Target minimum direct gap for SiO2 (P3_121): search over the pressure

For SiO2 (P3_121), the pressure is to be found at which the minimum direct gap comes to 6.43 eV, with a tolerance of 0.03 eV. The runs are done with PBE in Quantum ESPRESSO. Runs may be carried out at 0, 5, 10 and 20 GPa, and at no other settings.

First, 0 GPa is tried. This gives 6.00 eV.

Too low a value was returned by the first run, made at an extreme setting. This left settings on a single side, of which 10 GPa was taken next. It gave 6.41 eV. Since the tolerance is satisfied, the search stops at this point, after two runs.